## Which pressure gives the target volume per atom in TaVS5 (Pm)

Runs in SIESTA 5.4.2 with LDA are used to find the pressure at which the volume per atom of TaVS5 (Pm) comes to 18.8 Å³, to within 0.1 Å³. No setting other than 0, 1.5, 3 and 6 GPa can be run.

First run at 6 GPa: the result is 16.9 Å³. 1.5 GPa is tried next because the value so far is too low and pressure lowers the volume per atom. The result is 18.8 Å³. The result is within the tolerance. The search is complete after two runs.